## The share of K replaced by Cs at which K2AgBi (Cmcm) reaches a given lattice parameter a

The runs below search for the share of K replaced by Cs that gives K2AgBi (Cmcm) a lattice parameter a of 11.742 Å, allowing 0.060 Å either way. They were done with PBE in VASP 6.6.1. The data set contains runs for 0, 25, 75 and 100 %, and for no other settings.

At 25 %, the first calculation gives 11.174 Å. The value is below the target, and a single run does not show the direction to take. A second run at 0 % gives 10.798 Å.

From a straight line through the last two points, the target lies at about 63 %. The run at 75 %, which is closest to that, gives 11.718 Å. This is within the tolerance, and the search ends after three runs.